At which biaxial strain in the (100) plane does the strain normal to the plane of Hf2TiVO8 (Cm) come to 1.08 %, within 0.20 %? This was determined from PBEsol calculations performed in the unnamed code. Runs are available at -2, -1, +1 and +2 % and at no other settings.

The first run was performed at +2 % and gave −1.87 %.

The value obtained so far was too low. Since a crystal that is stretched in a plane usually gets thinner across it, the next run used −1 %, which gave 0.97 %.

The result is within the tolerance, and no further runs were needed. In total the search took two runs.